The question was which of 13 crystals that contain sodium reaches a formation energy of -2.4456 eV/atom within 0.1000 eV/atom, and we answered it by calculating one candidate at a time with LDA in VASP. The mean nearest-neighbour distance of every candidate is available from earlier calculations and is collected here.

```
candidate	mean nearest-neighbour distance (Å)
NaTiSeS (Pmm2)	2.43
NaSc2NbO6 (P4mm)	2.02
NaAg2PS4 (P-42c)	2.23
NaLaZr2O6 (Fm-3m)	2.21
NaAlH2CO5 (Imma)	1.34
NaLi2As (Heusler)	2.72
NaCdSi (P4/nmm)	2.81
KNaTe (P4/nmm)	3.18
NaMoO3 (cubic perovskite)	2.08
Ba3NaBiO6 (R-3c)	2.28
NaAg2BiS4 (I-42m)	2.49
NaGe3P3 (Pmc2_1)	2.41
NaAg2Au2P4 (P-3m1)	2.38
```

Among crystals that contain sodium, a larger mean nearest-neighbour distance has mostly gone with a higher formation energy in earlier results, and this guides which candidate to try.

Starting with KNaTe, we obtain -1.0170 eV/atom. The value is above the target, and the next candidate therefore has a smaller mean nearest-neighbour distance. For NaLi2As, with 2.72 Å, the result is -0.6518 eV/atom. The outcome for NaLi2As runs against the rule of thumb, showing that the mean nearest-neighbour distance does not account for everything. The search continued. Since the result is too high, we chose NaSc2NbO6, whose mean nearest-neighbour distance is smaller at 2.02 Å, and obtained -3.0842 eV/atom. A straight line through the last two results puts the target at a mean nearest-neighbour distance of about 2.20 Å. Of the remaining candidates, NaLaZr2O6 (2.21 Å) comes nearest, and it gives -3.4216 eV/atom. The result for NaLaZr2O6 moved away from the target, against the rule of thumb, so the mean nearest-neighbour distance is clearly not all that counts. We continued the search nonetheless. Since the result is too low, we chose NaAg2BiS4, whose mean nearest-neighbour distance is larger at 2.49 Å, and obtained -0.2890 eV/atom. A linear estimate from the last two results points to a mean nearest-neighbour distance of about 2.30 Å. Among those left, Ba3NaBiO6 (2.28 Å) is closest, with a result of -2.4116 eV/atom. This is within the tolerance, so the crystal sought has been found after six runs.